The goal is a volume per atom of 25.75 Å³ for AlInSbP (R3m), give or take 0.07 Å³. The question is what biaxial strain in the (0001) plane gets there. We use LDA calculations in VASP 6.6.1 to find out. Runs were possible at a fixed set of settings only. These were -2, -1, 0, +1 and +2 %.

At 0 %, the calculation gives 26.46 Å³. It is known that stretching a crystal usually gives it more volume. With the value too high, the search turns to -2 %. The result there is 25.75 Å³. That is within the tolerance, and the search ends.